The goal here is to find, among 11 crystals that contain aluminium, a crystal with an estimated Vickers hardness of 18.47 GPa, within 0.20 GPa. Each candidate is calculated separately with PET-OMat-S in UPET.

The table below collects the formation energy of the candidates, taken from earlier calculations.

| candidate | structure | formation energy (eV/atom) |
|---|---|---|
| InAlSb2 | P3m1 | -0.109 |
| Al2GaInSb3As | Pm | -0.175 |
| Al5As2P3 | Cm | -0.566 |
| Al3As2P | Cm | -0.525 |
| AlGa2InSb3As | Cm | -0.162 |
| AlGa5Sb4As2 | Cm | -0.194 |
| Al3Ga3As5P | P3m1 | -0.414 |
| Al3BAsP3 | Pmm2 | -0.337 |
| InAlSb2 | R3m | -0.111 |
| AlN | wurtzite | -1.467 |
| Al8As5P3 | Amm2 | -0.531 |

The choice of candidate is guided by earlier results for crystals that contain aluminium, in which a higher formation energy mostly came with a lower estimated Vickers hardness.

A first calculation for Al3BAsP3 gives 7.69 GPa. That is too low. Moving to a lower formation energy, we take AlN, whose formation energy is -1.467 eV/atom. Its result is 18.57 GPa. Since this is close enough to 18.47 GPa, we have found the crystal and stop here after two runs.